Finding the share of Se replaced by S at which Ni3Se4 (C2/m) reaches a given lattice parameter c

We wish to determine the share of Se replaced by S for which Ni3Se4 (C2/m) has a lattice parameter c of 6.102 Å, allowing a tolerance of 0.002 Å. Each trial is a calculation with PET-OMAD-S, carried out in UPET. Calculations are available only at the following settings: 0, 6.25, 12.5 and 25 %.

The first run, at 0 %, gives 6.136 Å. The first run was made at the extreme setting, and the value obtained is too high. Only settings on one side remain, so 12.5 % is taken next. It gives 6.112 Å.

The change was in the right sense but too small. The next run is therefore made further on, at 25 %, and gives 6.103 Å. This lies within the tolerance of the target, and the search ends here after three runs.

The table that follows records each of the preceding runs, listed in the order in which they were carried out.

```json
[
  {"share replaced (%)": 0, "c (Å)": 6.136},
  {"share replaced (%)": 12.5, "c (Å)": 6.112},
  {"share replaced (%)": 25, "c (Å)": 6.103}
]
```